This entry records the search for the strain along [001] under uniaxial stress at which the minimum direct gap of WMoO6 (Cmm2) reaches 1.03 eV, within 0.03 eV. Each run is a PBE calculation performed in VASP 6.6.1. Calculations are available only at the following settings: -3, -1.5, 0, +1.5 and +3 %.

The first run, at 0 %, gives 1.16 eV.

The result lies above the target. To establish the direction of the trend, a second run is performed at -1.5 %, with the result 1.35 eV.

From the last two runs, a linear estimate puts the target at about +1.0 %. Of the settings available, +1.5 % lies closest, and there the result is 1.01 eV.

This is close enough to the target of 1.03 eV to satisfy the tolerance. The search therefore ends, having required three runs.